## Search among crystals of two elements for a crystal with a given elastic constant C11

I want to find, among 9 crystals of two elements, one with an elastic constant C11 of 258 GPa, within 10 GPa. I compute the candidates one after another with PBEsol in Quantum ESPRESSO.

From earlier calculations I already have the volume per atom for every candidate:

| candidate | volume per atom (Å³) |
|---|---|
| BaNa2 (P6_3/mmc) | 43.7 |
| Cu3Pd (Cu3Au type) | 12.2 |
| Ir2Sb (antifluorite) | 18.0 |
| SrSi2 (P4_332) | 22.7 |
| In2Pt (antifluorite) | 21.4 |
| Pd3Pb (Cu3Au type) | 16.4 |
| Ni3Ge (Cu3Au type) | 10.9 |
| NiHg3 (Cu3Au type) | 18.1 |
| Ca2Pb (antifluorite) | 35.5 |

For crystals of two elements, earlier results show the volume per atom and the elastic constant C11 mostly moving in opposite directions: a larger volume per atom, a lower elastic constant C11. I choose the candidates with this in mind.

I begin with SrSi2 and obtain an elastic constant C11 of 86 GPa. The value is below the target. I move to Ni3Ge, whose volume per atom is smaller (10.9 Å³), and obtain 318 GPa. Drawing a straight line through the last two results gives a volume per atom of about 14.0 Å³ for the target. Of those left, Cu3Pd is closest, at 12.2 Å³. The result is 226 GPa. Outcome: no crystal found. The window for the volume per atom set by the results and the search rule runs from 10.9 Å³ to 12.2 Å³, and I have no untried candidate inside it. Closest result: Cu3Pd, 226 GPa.